Among 9 crystals that contain lead, we want one whose maximum zone-centre phonon frequency without LO shift comes to 134 cm⁻¹, within 20 cm⁻¹. The calculations use MACE-MPA-0 in MACE, one candidate at a time. Here is the mean nearest-neighbour distance for each candidate, as found in earlier calculations:

```
candidate	structure	mean nearest-neighbour distance (Å)
Hg2Pb3Se5	C2/m	2.92
CaTa3Pb2O9	P4/mmm	2.17
BePbS2	R3m	2.31
ZnSiPb	P6_3/mmc	2.95
NbSnPb2O6	I4/m	2.18
HfTiPb2O6	Imm2	2.05
Sc2SnPbO6	R32	2.05
Ba2TiPbO6	Amm2	2.15
Ti2SnPbO6	Amm2	1.96
```

For crystals that contain lead, a larger mean nearest-neighbour distance mostly goes with a lower maximum zone-centre phonon frequency without LO shift, as earlier results show. That helps us decide which candidate to try.

Our first candidate, HfTiPb2O6, gives 766 cm⁻¹.

The value is above the target. We move to a larger mean nearest-neighbour distance and pick ZnSiPb, with 2.95 Å, which gives 151 cm⁻¹.

This crystal matches the target of 134 cm⁻¹, so we are done after two runs.